We search 14 crystals of space group Pmn2_1 for one with a maximum zone-centre phonon frequency without LO shift of 362.16 cm⁻¹ within 10.00 cm⁻¹, calculating maximum zone-centre phonon frequency without LO shift with PBEsol in GPAW for one candidate at a time.

Previously calculated mean nearest-neighbour distances for all candidates are as follows.

| candidate | mean nearest-neighbour distance (Å) |
|---|---|
| Al2PN | 2.02 |
| FeTeS | 2.33 |
| HgGeSe2 | 2.49 |
| In2PN | 2.25 |
| InAlSb2 | 2.69 |
| GaInTeS | 2.59 |
| RuTeSe | 2.50 |
| FeTeSe | 2.40 |
| MgZnSe2 | 2.47 |
| AlTlAsP | 2.47 |
| OsTeSe | 2.50 |
| FeSeS | 2.25 |
| GaInS2 | 2.43 |
| CdPbSe2 | 2.81 |

For crystals of space group Pmn2_1, a lower maximum zone-centre phonon frequency without LO shift is mostly found together with a larger mean nearest-neighbour distance, according to earlier results. Candidates are chosen accordingly. The first candidate, HgGeSe2, gives a maximum zone-centre phonon frequency without LO shift of 253.00 cm⁻¹. The last value lies below the target. Moving to a smaller mean nearest-neighbour distance, FeTeS (2.33 Å) is calculated, and 362.42 cm⁻¹ is obtained. The crystal therefore matches the target of 362.16 cm⁻¹ within tolerance, after two runs.